Which of 11 crystals that contain cadmium has a formation energy of -2.211 eV/atom, to within 0.090 eV/atom? To answer this, candidates are calculated one after another with MACE-MPA-0+D3(BJ), using MACE 0.3.16.

For each candidate, the volume per atom has been determined in earlier calculations. These values are as follows.

| candidate | structure | volume per atom (Å³) |
|---|---|---|
| ScInCdO4 | R3m | 13.937 |
| MgAl4CdO8 | F-43m | 10.084 |
| CdGe2SnO7 | C2 | 13.134 |
| Zn2Cd2TeSe2S | P3m1 | 26.288 |
| BeCdTeSe | P3m1 | 24.857 |
| MgCdI2Br2 | Pmm2 | 35.518 |
| CdSnO2 | Imma | 17.137 |
| CdTiO3 | R-3 | 11.969 |
| Cd2TeSe | P3m1 | 31.995 |
| CdHgTeSe | P3m1 | 32.334 |
| MgZnCdO3 | Cm | 13.343 |

The choice among the candidates draws on earlier results for crystals that contain cadmium, in which those with a larger volume per atom mostly also have a higher formation energy.

The search started from MgCdI2Br2, for which the calculated formation energy is -1.232 eV/atom. As the value is too high, the search moved to a smaller volume per atom, taking Zn2Cd2TeSe2S (26.288 Å³). The outcome was -0.554 eV/atom. The result for Zn2Cd2TeSe2S did not follow the rule of thumb and moved away from the target. The volume per atom is therefore not the sole determinant, and the search continues. Since the value exceeds the target, the next candidate was chosen with a smaller volume per atom. This is MgAl4CdO8, at 10.084 Å³, and the result was -2.909 eV/atom. The last two results, taken on a straight line, point to a volume per atom of approximately 14.887 Å³. This is best matched among the remaining crystals by ScInCdO4, with 13.937 Å³. The result was -2.265 eV/atom. This crystal is therefore the one sought, and the search is concluded after four runs.